At which thickness of a film with (110) faces does AgCl (rock salt) have a mean nearest-neighbour distance of 2.660 Å, within 0.002 Å? Calculations with PBEsol in the unnamed plane-wave code provide the answer. The calculations can only be run at the following settings: 3.9, 9.6, 15.4 and 21.2 Å.

The first run, at 3.9 Å, gives 2.533 Å. Since the first run, made at the end of the range, gave a value that was too low, every setting that could raise it lies on the same side. We take 9.6 Å next and find 2.657 Å. The last step went the right way but not far enough, so the next run is at 21.2 Å, further on. It gives 2.681 Å. The runs at 9.6 Å and 21.2 Å fall on either side of the target, so we try 15.4 Å between them. This yields 2.661 Å. This agrees with the target within the tolerance, which concludes the search.